### Lattice parameter a of FeNi (P4/mmm) as a function of pressure

For FeNi (P4/mmm), the pressure is sought that gives a lattice parameter a of 2.477 Å, with a tolerance of 0.003 Å. All runs use EAM in LAMMPS. The protocol allows calculations at 0, 3, 6 and 9 GPa and at no intermediate or further settings.

Run 1, at 0 GPa, gives 2.511 Å. At this stage the result is too high, and pressure usually shortens the lattice parameters. Setting 6 GPa is therefore run next. It gives 2.477 Å. That lies within the tolerance, and no further runs are needed.